To find a crystal with an elastic constant C44 of 180.27 GPa, within 5.00 GPa, among 8 crystals that contain scandium, the candidates are calculated successively with PBEsol in the unnamed code. The table below lists the formation energy of each candidate, taken from earlier calculations.

| candidate | structure | formation energy (eV/atom) |
|---|---|---|
| Sc2HfN3 | P-3m1 | −2.08 |
| LiScRhSb | F-43m | −0.89 |
| ScGa3C3 | P6_3/mmc | 0.05 |
| Sc3O | P6_322 | −1.52 |
| Sc2ZrN3 | P-3m1 | −2.07 |
| ScIn3C3 | P6_3/mmc | 0.52 |
| ScTl3C3 | P6_3/mmc | 1.03 |
| Sc2AlGaN4 | I-4 | −1.29 |

Previous results for crystals that contain scandium indicate that the elastic constant C44 is mostly lower where the formation energy is higher. This relation informs the selection.

Sc3O is calculated first and gives 53.76 GPa. The result lies below the target. A candidate with a lower formation energy is therefore selected, namely Sc2HfN3, at −2.08 eV/atom, and its calculation yields 182.63 GPa. This identifies the crystal sought, and the search concludes after two runs.